There are 8 point defects in crystals that contain gold to choose from, and the goal is a change in volume per atom of -1.9 % within 0.1 %. Candidates are calculated in turn with PBEsol in SIESTA.

The table lists the distance to the site's neighbours for each candidate, as obtained in earlier calculations.

```
candidate  crystal structure    defect  mean distance to neighbours (Å)
CaAuAs              P6_3/mmc    25% La                           3.2565
InAu3                   Pmmn  12.5% Sn                           2.9710
Au5Sn                    R32     5% Pd                           2.9085
MnAuSb          half-Heusler    25% Co                           2.7413
CuAu5Sn6                 R-3    20% Zn                           2.8007
CuAuSn2                 P3m1  5.56% Pb                           2.8526
CuAu2Sn3              Cmc2_1  16.7% As                           2.7723
In2AuSn2                Aea2  16.7% Zn                           2.8523
```

The choice follows a trend seen in earlier results for point defects in crystals that contain gold: those with a larger distance to the site's neighbours mostly have a larger change in volume per atom as well.

The first candidate is InAu3 with 12.5% Sn, with a change in volume per atom of 0.4 %.

The last result lies above the target. Going to a smaller distance to the site's neighbours, the choice is CuAu2Sn3 with 16.7% As with 2.7723 Å, giving -2.0 %.

That is within the tolerance, so this crystal is the one being looked for.